Finding the biaxial strain in the (001) plane that gives TaCo6W (P4/mmm) a target density

Which biaxial strain in the (001) plane gives TaCo6W (P4/mmm) a density of 13.040 g/cm³, to within 0.020 g/cm³? Runs with r2SCAN in VASP 6.6.1 settle the question. Only the settings -0.8, 0, +0.8 and +1.6 % are available for runs.

At 0 %, the first calculation yields 12.988 g/cm³. The current value is too low. From physics we know that stretching a crystal usually lowers its density, so -0.8 % is the sensible next choice. It yields 13.100 g/cm³. No setting reaches the target of 13.040 g/cm³. The neighbouring settings -0.8 % and 0 % give results on either side of it, but neither lies within the tolerance. The closer one is 0 %, with 12.988 g/cm³. A straight line between the two results crosses the target at about -0.37 %.